Among 10 crystals that contain aluminium, the search looks for an elastic constant C33 of 377.62 GPa, allowing 7.00 GPa. Each candidate is calculated separately with PET-MAD-S 1.6 in UPET 0.3.1.

Previous calculations provide the following volume per atom for the candidates.

\begin{tabular}{lr}
\hline
candidate & volume per atom (Å³) \\
\hline
Al2GaSb3 (P3m1) & 29.3 \\
Hf4Al2CN (P-3m1) & 16.0 \\
AlB2As3 (I-4m2) & 16.5 \\
NbAl2Ir (P4/mmm) & 15.1 \\
Ti2AlAg (P3m1) & 16.9 \\
Al2S3 (R-3c) & 17.3 \\
TaAl3 (I4/mmm) & 15.6 \\
LaScAlN3 (P3m1) & 12.3 \\
AlGa4P5 (I-4m2) & 20.3 \\
AlGa2In3Sb6 (P3m1) & 32.0 \\
\hline
\end{tabular}

The search is guided by earlier results for crystals that contain aluminium, in which a larger volume per atom mostly came with a lower elastic constant C33.

The calculation for AlB2As3 comes first and yields 200.24 GPa.

Below target, so the next candidate is LaScAlN3, with a smaller volume per atom of 12.3 Å³. It gives 381.57 GPa.

The target is met by LaScAlN3, at 381.57 GPa, after two runs.